The question here is at which biaxial strain in the (010) plane the density of SrTiO3 (Amm2) reaches 5.155 g/cm³, within 0.010 g/cm³. I answered it with r2SCAN calculations in VASP 6.6.1. We were limited to runs at -1, 0, +1 and +2 %.

A first run is made at 0 %. It gives 5.077 g/cm³. So far the result is too low. Since stretching a crystal usually lowers its density, the next setting should be -1 %. The run with -1 % gives 5.150 g/cm³. This is within the tolerance. The search is complete.